The question to be answered is at which pressure the volume per atom of SrZrAl2O6 (P4/mmm) reaches 10.191 Å³, within 0.020 Å³. It is answered by calculations with PBE in VASP. Calculations can be carried out at the following settings only: 0, 2, 4, 6 and 8 GPa.

A starting value of 10.090 Å³ is obtained at 4 GPa. It is known that pressure lowers the volume per atom. With the current value too low, the setting is therefore moved to 2 GPa, and 10.189 Å³ is obtained. The target of 10.191 Å³ is thus met within the tolerance, and the search is complete after two runs.